Setting the lattice parameter c of Al3Cu2Ru5 (P2/m) by adjusting the pressure

Using PBEsol as run in GPAW, calculations are performed for Al3Cu2Ru5 (P2/m) at several values of the pressure until its lattice parameter c lies within 0.0080 Å of 6.4528 Å. The calculations are possible at the settings 0, 5, 10, 15 and 20 GPa and at no others.

At 0 GPa, the first run gives a value of 6.6177 Å.

So far the value is too high. Since pressure usually shortens the lattice parameters, the next setting should lie on the side that corrects this, and 10 GPa was chosen. It gave 6.5296 Å.

The last two runs define a straight line that crosses the target at about 18.7 GPa. Of the available settings, 20 GPa is closest, and it yields 6.4553 Å.

The value now agrees with the target of 6.4528 Å within the tolerance, and the search is complete after three runs.